The aim is to find, among 15 crystals that contain lanthanum, a crystal whose transverse speed of sound is 1.51 km/s within 0.10 km/s. We use PET-OMat-S+D3(BJ) in UPET and calculate one candidate at a time.

Each candidate's mean atomic mass is available in advance, as listed below.

| candidate | structure | mean atomic mass (u) |
|---|---|---|
| NaLaMgMoO6 | F-43m | 38 |
| LaClO | P4/nmm | 63 |
| RbKLa2Se4 | C2/m | 90 |
| LaLuO3 | P-6m2 | 72 |
| LaSc5GaN7 | Cm | 38 |
| LaScB2S6 | R-3 | 40 |
| KLaBrN | R3m | 68 |
| LaFe2BiO6 | R3 | 56 |
| LaInSe3 | Pnma | 98 |
| La2Se2S | P-6m2 | 94 |
| LaSc6InN8 | C2/m | 40 |
| LaAgSe2 | P2_12_12_1 | 101 |
| LaYCl6 | P-6 | 55 |
| RbKLa2S4 | C2/m | 66 |
| LaLu3N4 | Pm-3m | 90 |

The choice is guided by a trend seen in earlier results for crystals that contain lanthanum: a higher mean atomic mass mostly means a lower transverse speed of sound.

Our first choice is LaLuO3, with a result of 2.33 km/s. Too high, so we pick a higher mean atomic mass. For La2Se2S, with 94 u, we get 1.56 km/s. So this is the crystal that matches the target of 1.51 km/s, and the search ends.